Here, PBEsol calculations in VASP 6.6.1 locate the biaxial strain in the (0001) plane that gives CaHfAs2 (R-3m) an in-plane stress of -1.1 GPa to within 0.1 GPa. Only the settings -1, -0.5, +0.5 and +1 % are available for this search.

The search begins at +0.5 %, which yields 0.7 GPa. The value so far is too high. Since more stretching needs more tensile stress, the search moves to -1 %, which gives -1.4 GPa. The target lies between the results at -1 % and +0.5 %, so the next run uses -0.5 %, which lies between them. It gives -0.7 GPa. Between the neighbouring settings -1 % and -0.5 % the result passes -1.1 GPa, yet neither setting reaches the tolerance. The search reports -1 % as the closest, with -1.4 GPa, and estimates from a straight line that the target lies at about -0.79 %.